### Tuning the lattice parameter c of AuSbSeS (Amm2) by pressure

The question addressed is which pressure gives AuSbSeS (Amm2) a lattice parameter c of 12.02 Å to within 0.01 Å. The answer comes from a series of PBE calculations in CP2K 2026.2. Runs are possible only at the following settings: 0, 0.5, 1 and 2 GPa.

The first run, at 2 GPa, gives 11.91 Å. The value obtained so far is too low. Because pressure usually shortens the lattice parameters, the search moves to 0.5 GPa, which gives 12.08 Å.

A linear estimate based on the last two runs gives about 1.03 GPa, and the run at the nearest available setting, 1 GPa, results in 12.02 Å. This meets the target within the allowed tolerance, and the search ends with three runs in total.